Question: which of 12 crystals of space group I-42m has a volume per atom of 25.91 Å³, within 0.40 Å³? The volume per atom is calculated one candidate at a time with r2SCAN in GPAW.

The table lists the mean atomic mass, known beforehand, for each candidate.

| candidate | mean atomic mass (u) |
|---|---|
| In2CdTe4 | 121.8 |
| Li2CdSiS4 | 35.3 |
| CdAu2GeTe4 | 136.2 |
| Si7Sn | 39.4 |
| Au2HgSiTe4 | 141.6 |
| Si7Pb | 50.5 |
| Cu2HgSiTe4 | 108.3 |
| Li3PS4 | 22.5 |
| In3TlS4 | 84.6 |
| Ag2HgSiTe4 | 119.4 |
| CdCu2GeTe4 | 102.8 |
| AlGaIn2Te4 | 104.6 |

The choice of candidates follows a trend seen earlier for crystals of space group I-42m. Those with a higher mean atomic mass mostly have a larger volume per atom. First candidate: CdAu2GeTe4, volume per atom 31.51 Å³. Above target. Next is In3TlS4, with a lower mean atomic mass of 84.6 u: 25.69 Å³. This crystal meets the target within the tolerance. The search stops here.